## Finding the biaxial strain in the (001) plane that gives Ta2SiGe4Pb (P-42m) a chosen density

In this part I wanted to find out at which biaxial strain in the (001) plane the density of Ta2SiGe4Pb (P-42m) reaches 7.00 g/cm³, within 0.01 g/cm³. To answer this I ran calculations with PBE in the unnamed plane-wave code. I could only run the calculations at -2, -1, 0, +1 and +2 %.

The first calculation was at 0 %, and the result was 6.90 g/cm³.

The value so far was too low. Since stretching a crystal usually lowers its density, I moved to −2 %, which gave 7.00 g/cm³.

The result is within the tolerance, which ended the search after two runs.